Our goal is a lattice parameter a of 5.6074 Å for Mn4Ni3Pd (Im-3m), within 0.0050 Å, and the setting we can change is the pressure. We find it by running LDA calculations in Quantum ESPRESSO. It helps to know from the start that runs are possible only at 0, 4, 8 and 12 GPa and at no setting in between.

The search starts at 0 GPa, where the result is 5.7165 Å. At this point the result is too high. Here a basic fact helps us: pressure usually shortens the lattice parameters. Following it, we choose 4 GPa for the next run and obtain 5.6770 Å.

A straight line through the last two runs reaches the target at about 11.0 GPa. The nearest setting available is 12 GPa, and it gives 5.6098 Å. We have reached 5.6074 Å within the tolerance, and the search ends here.